Which of 9 crystals of four elements has a volume per atom of 21.88 Å³, within 0.40 Å³? We calculate the volume per atom with vdW-DF-C09 in SIESTA, one candidate at a time. The table below lists the mean atomic mass of each candidate, which is already known.

| candidate | structure | mean atomic mass (u) |
|---|---|---|
| BaMnIrAs2 | I-4m2 | 106.87 |
| AlGa3As2P2 | Cm | 55.99 |
| NbInP2Br2 | P2/m | 71.58 |
| Ti5AlSiC3 | R3m | 33.04 |
| TaNb2AsO10 | Pm | 42.98 |
| CoNi2Ru2Si10 | R3m | 43.95 |
| Mg4SnTeSe4 | R3m | 65.94 |
| ZrHf3Se5S3 | P3m1 | 93.14 |
| Cs2ScAgCl6 | Fm-3m | 63.13 |

We pick candidates with one trend in mind. In earlier results for crystals of four elements, a higher mean atomic mass mostly came with a larger volume per atom. The first candidate is NbInP2Br2, and its volume per atom comes out as 24.27 Å³. Since we are above the target, we move to a lower mean atomic mass and try Cs2ScAgCl6, with a mean atomic mass of 63.13 u. This gives 26.83 Å³. With Cs2ScAgCl6, the result moved the wrong way. The rule of thumb does not always hold, so other things besides the mean atomic mass matter. The search continues. We need a lower result, which points to a lower mean atomic mass. TaNb2AsO10, with 42.98 u, gives 13.48 Å³. A linear estimate gives a mean atomic mass of about 55.66 u for the target. The nearest remaining candidate is AlGa3As2P2 (55.99 u), which gives 22.01 Å³. That meets the target of 21.88 Å³ within the tolerance, so this is the crystal we wanted.